For Li3Sb (P6_3/mmc) we seek the thickness of a film with (0001) faces that brings its mean nearest-neighbour distance to 2.614 Å, allowing a tolerance of 0.003 Å. The calculations are run with PBE in VASP. Runs are available at 4.2, 8.3, 12.5 and 16.7 Å only, so the answer must be sought among these settings.

A first calculation at 8.3 Å yields 2.662 Å.

Too high so far. To learn which way the value moves, we add a run at 4.2 Å, which yields 2.614 Å.

We are within the tolerance, so the search is complete.